We want to find the strain along [0001] under uniaxial stress at which Ga3InSe3S (P3m1) has a volume per atom of 25.107 Å³, give or take 0.020 Å³. To get there we run PBE+D3(BJ) calculations in the unnamed code. Keep in mind that runs are possible only at 0, +0.5, +1 and +1.5 %, and at no other setting.

Starting at +1.5 %, we get 25.317 Å³. The value so far is too high. We know that stretching a crystal usually gives it more volume, so the next setting should be on the side this points to. That is +1 %, and it gives 25.210 Å³. Putting a straight line through the last two results puts the target at roughly +0.52 %. The closest setting is +0.5 %, and there we get 25.105 Å³. This is close enough to 25.107 Å³, and we can stop after three runs.